Here the task is to tune the strain along [001] under uniaxial stress until the volume per atom of ReBiO4 (Cmcm) is 12.86 Å³, within 0.01 Å³. The runs are done with LDA in VASP. The available runs cover -3, -2, -1 and 0 %, and no other settings.

Our first run is at 0 %. The result is 13.06 Å³. So far the value is too high. Since stretching a crystal usually gives it more volume, the next run uses -2 %, which gives 12.93 Å³.

A straight line through the last two runs reaches the target at about -3.1 %. The nearest available setting is -3 %, which gives 12.86 Å³. The result is within the tolerance, and the search is finished after three runs.